At which biaxial strain in the (0001) plane does the density of Y (hcp) reach 4.57 g/cm³, within 0.01 g/cm³? We answer this with calculations using AM05 in VASP. Only a fixed set of settings is available. These are 0, +0.5, +1 and +1.5 %.

We start at 0 %. The result is 4.67 g/cm³. The result so far is too high. We know that stretching a crystal usually lowers its density. So the next run uses +1 %. It gives 4.60 g/cm³.

Draw a straight line through the last two results. It meets the target near +1.43 %. The closest setting we can use is +1.5 %, which gives 4.57 g/cm³. The tolerance is met. The search took three runs in total.